For Os (hcp), we want to find the strain along [11-20] under uniaxial stress at which the volume per atom comes to 13.982 Å³, within 0.010 Å³. We answer this with calculations using PBEsol in VASP. Before we look for an answer, keep in mind that calculations can only be run at a fixed set of settings, namely -2, -1, 0, +1 and +2 %.

Our first calculation is at 0 %, and the result is 13.908 Å³. At this point the result is too low. Here a basic fact helps us: stretching a crystal usually gives it more volume. Following it, we choose +2 % for the next run and obtain 14.054 Å³. A linear estimate from the last two runs puts the target at about +1.0 %. The nearest setting we can use is +1 %, which gives 13.981 Å³. This is close enough to the target of 13.982 Å³, so the search ends after three runs.